Searching among crystals that contain gallium for a given Debye temperature

The task is to find, among 11 crystals that contain gallium, one whose Debye temperature is 272.73 K within 20.00 K. Candidates are calculated one by one with SevenNet-l3i5+D3(BJ), using SevenNet. Each candidate has a volume per atom known from earlier calculations. These values appear in the following table.

| candidate | structure | volume per atom (Å³) |
|---|---|---|
| GaAlN2 | P3m1 | 10.94 |
| CaLiGaAs2 | P3m1 | 20.50 |
| AlGaAg2S4 | I-4 | 21.11 |
| ScGaCu2O4 | P-3m1 | 11.89 |
| Ga3In2As4N | R3m | 22.47 |
| GaAlP2 | P3m1 | 20.20 |
| Sc8AlGaN10 | R-3m | 10.75 |
| GaAlAs2 | P3m1 | 22.86 |
| Al4GaAsP4 | I-4 | 20.65 |
| GaIn5Sb5As | Cm | 32.84 |
| AlGa4As4P | Cm | 22.26 |

Among crystals that contain gallium, a larger volume per atom has mostly gone together with a lower Debye temperature in earlier results, and the search makes use of this.

For AlGa4As4P, the first candidate, the calculation gives 299.96 K.

Being too high, the value points to a larger volume per atom. Accordingly, GaAlAs2 (22.86 Å³) is calculated next, giving 292.16 K.

This crystal is the one sought, and the search ends after two runs.